## Finding a crystal of the desired minimum direct gap among crystals that contain magnesium

We looked for a crystal with a minimum direct gap of 1.25 eV, within 0.10 eV, among 11 crystals that contain magnesium. Each candidate was calculated in turn with r2SCAN in VASP. Earlier calculations had already given the mean nearest-neighbour distance for every candidate. These values are collected below.

| candidate | structure | mean nearest-neighbour distance (Å) |
|---|---|---|
| MgSnO3 | R3m | 1.9914 |
| MgZnHgS3 | P3m1 | 2.4090 |
| Mg3ZnSe4 | P4/mmm | 2.6885 |
| CaMg2N2 | P-3m1 | 2.2119 |
| MgGeN2 | R-3m | 2.0752 |
| Mg2NbAlO6 | Fm-3m | 2.0146 |
| RbMgSb | P4/nmm | 3.1987 |
| MgO | R-3m | 2.0977 |
| CaMgAsBr | Pmm2 | 2.6803 |
| MgCdGe2O4 | Pm | 1.9183 |
| MgSiP2O8 | Amm2 | 1.5807 |

For crystals that contain magnesium, earlier work had found that the minimum direct gap tended to be smaller when the mean nearest-neighbour distance was larger. This served as a guide in choosing candidates.

For MgSiP2O8, the first candidate, the minimum direct gap was 4.48 eV. The result exceeded the target, and a candidate with a larger mean nearest-neighbour distance was chosen, Mg3ZnSe4 at 2.6885 Å. This gave 1.28 eV. The crystal examined last was accordingly the one being looked for.